**Searching crystals of four elements for a target volume per atom**

Which of these 13 crystals of four elements comes to a volume per atom of 12.870 Å³, within 0.600 Å³? Each is calculated in turn with SevenNet-l3i5 using SevenNet.

The mean atomic mass of each candidate is already known and listed below.

| candidate | mean atomic mass (u) |
|---|---|
| CsRbFe4As4 (Cmmm) | 74.1 |
| Zr2Ti2VN5 (Imm2) | 39.9 |
| MgZnSi2N4 (P2_1) | 25.2 |
| TiTa2Nb2N5 (C2/m) | 66.6 |
| ScGaInN3 (Cm) | 45.3 |
| Pb3TeSeS (P3m1) | 143.4 |
| ZrSnPb2O6 (Cm) | 72.0 |
| ScAl2GaO6 (R3) | 26.5 |
| AlGaInN3 (P3m1) | 42.3 |
| MgZn3Se2S2 (R3m) | 55.3 |
| RbLaSn2O6 (I-42m) | 55.8 |
| BaHgSeO (Pm) | 108.2 |
| Sr2HfTiO6 (P4/mmm) | 49.8 |

Previous work on crystals of four elements shows that their mean atomic masses and volumes per atom mostly increase together, which guides the selection. Starting with BaHgSeO, we obtain a volume per atom of 25.421 Å³. The last value is too high. A lower mean atomic mass points to ScGaInN3, at 45.3 u, which gives 14.073 Å³. Based on a straight line through the last two values, the target lies at a mean atomic mass of approximately 38.6 u. The closest candidate not yet calculated is Zr2Ti2VN5, at 39.9 u, and its result is 10.605 Å³. This is too low, so a crystal with a higher mean atomic mass is next: AlGaInN3, with 42.3 u. It gives 12.752 Å³. With a value this close to the target of 12.870 Å³, this crystal is the answer, found after four runs.